Among 8 crystals that contain aluminium, we look for one with a shear modulus within 0.3 GPa of 33.7 GPa. Calculations with GFN1-xTB in tblite are run for one candidate at a time.

For each candidate the mean nearest-neighbour distance is already known from earlier calculations:

| candidate | mean nearest-neighbour distance (Å) |
|---|---|
| Al3Ga3As5P (Cm) | 2.4209 |
| AlGa6Sb2As5 (Cm) | 2.4957 |
| Al2Ga3In3P8 (C2) | 2.4232 |
| AlIn2P3 (I-4m2) | 2.4883 |
| Al2Ga4As5P (P1) | 2.4208 |
| Al3Ga2As2P3 (R3m) | 2.4108 |
| AlB5P6 (Cm) | 2.0182 |
| AlIn4P5 (R3m) | 2.5232 |

Earlier results for crystals that contain aluminium show that those with a larger mean nearest-neighbour distance mostly have a lower shear modulus. This guides the choice.

1. The search starts with AlIn2P3, which gives 27.4 GPa.
2. The result is below the target. We therefore turn to a crystal with a smaller mean nearest-neighbour distance, namely Al2Ga3In3P8 (2.4232 Å), and obtain 33.8 GPa.

Its value matches the target of 33.7 GPa within the tolerance, and the search stops after two runs.